We require the biaxial strain in the (001) plane that brings the mean nearest-neighbour distance of LuYZrTa (Pmm2) to 3.0625 Å (tolerance 0.0020 Å). Runs were made with GPAW at the PBEsol level. Calculations can only be run at the following settings: -2.25, -1.5, -0.75 and 0 %.

We began at -1.5 %, which gives 3.0347 Å. The result stands too low, and stretching a crystal usually moves its atoms apart. On that basis 0 % is chosen next and gives 3.0639 Å.

This meets the target of 3.0625 Å within tolerance. The search is complete after two runs. For exactly 3.0625 Å, interpolation between the runs gives a setting of about -0.072 %.